**Exercise: tuning the ionisation energy of MgGeN2 (P3m1) through the thickness of a film with (11-20) faces**

The task is to find the thickness of a film with (11-20) faces that brings the ionisation energy of MgGeN2 (P3m1) to 5.22 eV, within 0.02 eV. Each run is a calculation with PBE in the unnamed code. Runs are possible only at the settings 4.9, 6.5, 8.1 and 9.7 Å.

Step 1: run at 9.7 Å. The value is 4.84 eV. A first result below the target at the outermost setting leaves only one direction open. The search therefore turns to 8.1 Å and finds 4.93 eV. The value moved toward the target without reaching it. So we go further, to 4.9 Å. The result is 5.21 eV. The result agrees with the target 5.22 eV within the tolerance. We stop after three runs.